Target: a uniaxial stress of -1.610 GPa ± 0.200 GPa for Si3Ge (P2/m). Setting varied: strain along [100] under uniaxial stress. Method: PET-OMAD-S, run in UPET. Runs are possible only at the following settings: -1, -0.5, +0.5 and +1 %.

Starting at +0.5 %, the result is 0.814 GPa.
The result so far is too high. As more stretching needs more tensile stress, the search moves to -1 %, which yields -1.687 GPa.
This lies within the tolerance of the target, so no further run is needed. Total: two runs.
Interpolation between the runs puts exactly -1.610 GPa at about -0.954 %.